## Finding the share of Na replaced by Cs at which NaCl (rock salt) reaches a wanted density

At which share of Na replaced by Cs does the density of NaCl (rock salt) reach 2.24 g/cm³, within 0.06 g/cm³? We answer this with PBEsol calculations in Quantum ESPRESSO. Runs can be performed at 0, 25, 50, 75 and 100 %, but not at any intermediate setting.

The first calculation, at 25 %, yields 2.43 g/cm³. This is too high, and one run does not show which way to go, so we try 0 %, which gives 2.20 g/cm³. This is within the tolerance, so the search ends here after two runs. By interpolation, the setting for exactly 2.24 g/cm³ is close to 4.3 %.